The task is to find, among 13 crystals that contain nitrogen, one whose minimum direct gap is 1.639 eV, within 0.200 eV. I calculate candidates one by one with G0W0@PBE in VASP. These values use structures that I first relax with PBEsol. The mean atomic mass is known for all candidates, as listed below.

| candidate | mean atomic mass (u) |
|---|---|
| InAlN2 (I-42d) | 42 |
| YScGaN3 (P3m1) | 41 |
| InBN2 (Pmn2_1) | 38 |
| SnNF (half-Heusler) | 51 |
| NaNO2 (Imm2) | 17 |
| YScIn2N4 (P2/m) | 52 |
| Mg2SiGeN4 (I-4) | 26 |
| Y3GaN4 (Pm) | 49 |
| NaCNO (R3m) | 16 |
| BeSiN2 (I-42d) | 16 |
| YSc2InN4 (P2/m) | 44 |
| TiSiN2O (Cc) | 24 |
| MgGaInSnN4 (Pm) | 48 |

Among crystals that contain nitrogen, a higher mean atomic mass mostly goes with a smaller minimum direct gap, according to earlier results. That guides which candidate I try.

1. I start with MgGaInSnN4, which gives 1.177 eV.
2. The value is too low. Next is InAlN2, with a lower mean atomic mass of 42 u, and it gives 2.389 eV.
3. A straight line through the last two results puts the target at a mean atomic mass of about 46 u. Of the crystals left, YSc2InN4 comes nearest (44 u), and it gives 1.528 eV.

This meets the target 1.639 eV within the tolerance, and the search ends with this crystal.